For Nb2CN (Pm), I'm looking for the biaxial strain in the (100) plane that gives a density of 8.355 g/cm³ ± 0.020 g/cm³, using PBEsol in the unnamed code. The settings we could run are -3, -2, -1 and 0 %. Nothing in between was computed.

Starting point 0 %, result 8.141 g/cm³.

Stretching a crystal usually lowers its density. Given that the value is too low, -2 % is the sensible next setting, and it gives 8.347 g/cm³.

Close enough to the target of 8.355 g/cm³. Done after two runs.